## Which of the crystals of space group P4/mmm that contain gold has the elastic constant C44 we are after?

Which of 17 crystals of space group P4/mmm that contain gold has an elastic constant C44 of 54 GPa, within 3 GPa? To find out, we calculate the elastic constant C44 with MACE-MPA-0 in MACE, one candidate at a time. Previous calculations provide a starting point: the formation energy of each candidate, shown here.

| candidate | formation energy (eV/atom) |
|---|---|
| Co2AuSn | 0.15 |
| InAuO | -0.03 |
| Zn2NiAu | -0.20 |
| Cs2AuBiI6 | -0.94 |
| Sc3AuRu2 | -0.70 |
| Mn2InAu | 0.08 |
| FeAuPt2 | -0.05 |
| Ca2GaAuO4 | -1.83 |
| Mn4Zn3Au | 0.03 |
| Mg2NiAu | -0.35 |
| BaYAu2O5 | -1.61 |
| Ni2AuSn | -0.09 |
| Cs2InAuI6 | -0.96 |
| AuPd2Sn | -0.36 |
| Cs2AuSbI6 | -0.91 |
| Mn6InAuC2 | -0.05 |
| FeAuPd6 | -0.08 |

Earlier results for crystals of space group P4/mmm that contain gold offer a useful guide: those with a higher formation energy mostly have a higher elastic constant C44 as well. Our first calculation, for Sc3AuRu2, gives 49 GPa. Since the value falls short, we look for a higher formation energy and choose AuPd2Sn, with -0.36 eV/atom. Its result is 33 GPa. With AuPd2Sn, the value moved away from the target rather than toward it. The formation energy is a guide, not the whole answer, so we carry on. Since the value falls short, we look for a higher formation energy and choose InAuO, with -0.03 eV/atom. Its result is 1 GPa. InAuO breaks the rule of thumb. Its result lies further from the target, which shows that the formation energy alone does not decide the outcome. Since the value falls short, we look for a higher formation energy and choose Co2AuSn, with 0.15 eV/atom. Its result is 84 GPa. A straight line through the last two results puts the target at a formation energy of about 0.08 eV/atom. Of the crystals left, Mn2InAu comes closest, at 0.08 eV/atom, and it gives 56 GPa. With this result, the search is over: this is the crystal we wanted, found after five runs.